Which biaxial strain in the (001) plane gives Zr2HfTiSi4 (Pm) the density I want

I wanted the biaxial strain in the (001) plane at which Zr2HfTiSi4 (Pm) has a density of 6.75 g/cm³, to within 0.02 g/cm³. To find it, I ran PET-OMAD-S in UPET. Runs are possible at -3, -2, -1 and 0 % and at no other settings.

Starting at −3 %, I get 6.86 g/cm³. The result so far is too high. Since stretching a crystal usually lowers its density, I moved to −2 %, which gives 6.76 g/cm³. That is close enough to 6.75 g/cm³, so I ended the search here.